For CoCl2 (single layer), the biaxial strain in its plane is sought at which the ionisation energy equals 8.146 eV to within 0.010 eV. Each run uses HSE06 in VASP. Before these calculations, all structures had been relaxed with PBE. Calculations are available only at 0, +1.2, +2.4 and +3.6 %.

A first calculation at +3.6 % gives 8.372 eV. The value from the first run, at the end of the range, is too high. The search therefore continues on the one remaining side with +1.2 %, which yields 8.215 eV. The last two runs, joined by a straight line, point to about +0.1 %. At 0 %, the nearest available setting, the result is 8.141 eV. This meets the target of 8.146 eV within the tolerance, and no further runs are needed.